# A worked example: setting the lattice parameter c of In2CuPS2 (I-4m2) through the pressure

In this example we ask at which pressure the lattice parameter c of In2CuPS2 (I-4m2) reaches 16.587 Å, within 0.020 Å. We answer the question with calculations using PBEsol in GPAW. The available settings are limited to 0, 1.5, 3, 4.5 and 6 GPa, and the answer must be sought among these.

The first run, at 1.5 GPa, gives 16.465 Å. The value so far is too low. We know that pressure usually shortens the lattice parameters, so the next setting to try is 0 GPa. It gives 16.591 Å. Since this value is close enough to the target of 16.587 Å, the search is complete. It took two runs.